For WS2 (single layer), the band gap is to be brought to 2.168 eV, within 0.030 eV, by choice of biaxial strain in its plane. Each run is a calculation with GLLB-SC in GPAW 26.7.0. The geometries come from an earlier relaxation with r2SCAN. Only the following settings are available for calculation: -0.8, 0, +0.8 and +1.6 %.

The first run, at −0.8 %, gives 2.550 eV. The first run used a setting at one end of the range, and its value was too high. Only settings on one side remain, so the next run uses +0.8 %. It gives 2.154 eV. The deviation from the target 2.168 eV is within the tolerance. The search ends here. The interpolated setting for exactly 2.168 eV is about +0.743 %.